Tuning the transverse strain of In2SbAs (P-4m2) by strain along [110] under uniaxial stress

To find the strain along [110] under uniaxial stress at which the transverse strain of In2SbAs (P-4m2) comes to −0.405 % within 0.040 %, we ran PBEsol calculations in VASP. Calculations could be set up at -1, -0.5, +0.5 and +1 % and at no other settings.

Starting at −0.5 %, we obtained 0.198 %.

Because a crystal that is stretched in one direction usually shrinks across it and the last result was too high, the next setting followed directly: +1 %. Its run gave −0.380 %.

It lay within the tolerance, and the search stopped there.